### Choice of the strain along [001] under uniaxial stress for a given density of NbMnC (Pnc2)

Calculations with SevenNet-0 in SevenNet are used to find at which strain along [001] under uniaxial stress the density of NbMnC (Pnc2) comes to 7.413 g/cm³, within 0.008 g/cm³. Only the settings 0, +1.2, +2.4 and +3.6 % can be used.

A first calculation at 0 % yields 7.479 g/cm³.

So far the value is too high. We know that stretching a crystal usually lowers its density. The search therefore moves to +1.2 % and obtains 7.414 g/cm³. This value is within the tolerance of the target. The search took two runs in total.